# Volume per atom of Nb2WMo2 (R-3m) as a function of biaxial strain in the (0001) plane

Calculations with r2SCAN in VASP 6.6.1 are used to find the biaxial strain in the (0001) plane that gives Nb2WMo2 (R-3m) a volume per atom of 16.225 Å³, with a tolerance of 0.020 Å³. Runs are available at -3, -2, -1 and 0 % and at no intermediate or further settings.

The run at 0 % is the first and gives 16.566 Å³.

It is known that stretching a crystal usually gives it more volume. With the current value too high, this points to -1 % as the next setting. The run gave 16.445 Å³.

From the last two runs, a linear estimate gives roughly -2.8 %. The next run is therefore at -3 %, the nearest possible setting, and gives 16.235 Å³.

This is sufficiently close to the target of 16.225 Å³, so the search ends after three runs.